## Finding the biaxial strain in the (0001) plane that gives AlInO3 (R32) a target minimum direct gap

For AlInO3 (R32), the biaxial strain in the (0001) plane giving a minimum direct gap of 2.99 eV within 0.02 eV is sought through PBEsol calculations in VASP 6.6.1. The accessible settings are limited to -4.5, -3, -1.5 and 0 %.

The first run, at 0 %, gives 2.80 eV.

An initial calculation at the limit of the range gave a value below the target. Only settings in one direction are therefore left, and −1.5 % follows with 3.00 eV.

This value is within the tolerance, and the search stops here after two runs.